The aim is the biaxial strain in its plane giving Bi2Te2Se (single layer) a mean nearest-neighbour distance of 3.0331 Å, within 0.0010 Å, found by PBEsol calculations in GPAW. The computed data cover only the settings -0.8, 0, +0.8 and +1.6 %.

A first calculation at +0.8 % yields 3.0404 Å. The value so far is too high. Since stretching a crystal usually moves its atoms apart, the next run uses -0.8 %, which gives 3.0269 Å.

A straight line through the last two runs reaches the target at about -0.07 %, and the nearest available setting, 0 %, gives 3.0336 Å. This is within the tolerance of the target, and the search ends.